The question is which strain along [010] under uniaxial stress brings the mean nearest-neighbour distance of AlGaSbP (Pmm2) to 2.4542 Å, within 0.0010 Å. Calculations with PBE+D3(BJ) in ABINIT 10.8.3 answer it. The available settings are -3.6, -2.4, -1.2 and 0 %. No others can be run.

Run one is at 0 %. It gives 2.4614 Å. The value so far is too high. It is known that stretching a crystal usually moves its atoms apart. This points to −2.4 %. The run there gave 2.4470 Å. A straight line through the last two runs reaches the target near −1.2 %. The nearest available setting is −1.2 %. It gives 2.4541 Å. This run, at −1.2 %, hits the target with 2.4541 Å.